Here's a search through 11 films with (11-20) faces for an electron affinity of 1.65 eV (tolerance 0.10 eV). Each electron affinity is a PBEsol calculation in VASP, done one candidate at a time.

For each candidate, the band gap is already available from earlier calculations:

<table>
<tr><th>candidate</th><th>crystal structure</th><th>film</th><th>band gap (eV)</th></tr>
<tr><td>In5As3P2(11-20)</td><td>R3m</td><td>4.2 Å</td><td>1.58</td></tr>
<tr><td>SiSn(11-20)</td><td>P3m1</td><td>6.4 Å, H-capped</td><td>1.40</td></tr>
<tr><td>La2SO2(11-20)</td><td>P-3m1</td><td>6.0 Å</td><td>2.27</td></tr>
<tr><td>BN(11-20)</td><td>wurtzite</td><td>3.8 Å</td><td>2.10</td></tr>
<tr><td>KCaCO3F(11-20)</td><td>P-6m2</td><td>10.2 Å</td><td>4.13</td></tr>
<tr><td>KGdO2(11-20)</td><td>R-3m</td><td>3.5 Å</td><td>1.96</td></tr>
<tr><td>CdPbSeS(11-20)</td><td>R3m</td><td>8.1 Å</td><td>1.22</td></tr>
<tr><td>NaSnS2(11-20)</td><td>R-3m</td><td>7.7 Å</td><td>1.18</td></tr>
<tr><td>MgZn3O4(11-20)</td><td>P3m1</td><td>6.5 Å</td><td>1.77</td></tr>
<tr><td>AlCuO2(11-20)</td><td>P6_3/mmc</td><td>4.3 Å</td><td>1.31</td></tr>
<tr><td>HgGeSb2(11-20)</td><td>R3m</td><td>4.5 Å</td><td>0.42</td></tr>
</table>

Looking at earlier results for films with (11-20) faces, those with a larger band gap tend to have a smaller electron affinity. I used that to pick candidates. HgGeSb2(11-20) comes first, at 4.42 eV. That's too high, so next is a crystal with a larger band gap: La2SO2(11-20), at 2.27 eV. It gives 1.77 eV. That's above the target. Next is KCaCO3F(11-20), whose band gap is larger at 4.13 eV, and it gives 1.65 eV. It's within the tolerance, so this is the one. Total: three runs.